**Screening crystals that contain scandium by mean nearest-neighbour distance**

Using VASP with SCAN+rVV10, the mean nearest-neighbour distance is calculated for one candidate at a time, to find which of 11 crystals that contain scandium has a value of 2.614 Å, within 0.040 Å. The mean atomic mass of each candidate is already known and is listed in the table below.

```
candidate     structure  mean atomic mass (u)
ScRhS      half-Heusler                    60
ScBO3              R-3c                    21
ScSiSe3           P-31m                    62
ScInN2            P-4m2                    47
LiScO2         I4_1/amd                    21
ScRhSe     half-Heusler                    76
ScSiS3            P-31m                    34
LuScB2O6            R-3                    34
ScIn3N4           P-43m                    56
ScTaSn2O6         Fm-3m                    56
ScRhTe     half-Heusler                    92
```

Previous results for crystals that contain scandium indicate that the mean nearest-neighbour distance is mostly larger where the mean atomic mass is higher. This relation guided the search.

ScInN2 is calculated first, with a result of 2.116 Å. The result lies below the target, so ScRhSe is tried next, as its mean atomic mass is higher (76 u). It gives 2.611 Å. The result is within the tolerance, which means this crystal is the answer, found after two runs.